# The formation energy across crystals of space group P6_3/mmc: a search for a set value

Among 10 crystals of space group P6_3/mmc, one with a formation energy of -0.611 eV/atom to within 0.080 eV/atom is sought. Candidates are calculated one after another, using vdW-DF-C09 in SIESTA 5.4.2.

The volume per atom of each candidate is known from earlier calculations and is listed below.

```
candidate  volume per atom (Å³)
MoSe2                     20.15
SrGa2P2                   22.31
ZnAg3                     15.86
GaSe                      24.43
LiAlO2                    10.00
LiGaO2                    11.08
BN                         8.57
LiScO2                    12.49
SrInSn                    30.62
LaGaAu                    22.87
```

For crystals of space group P6_3/mmc, earlier results indicate that the formation energy is mostly higher where the volume per atom is larger. This trend is used to select the next candidate. The first calculation, for LiAlO2, gives -2.691 eV/atom. As the result lies below the target, GaSe is chosen next for its larger volume per atom of 24.43 Å³. It yields -0.585 eV/atom. With this result the target of -0.611 eV/atom is met within the tolerance, and the search among the crystals ends here.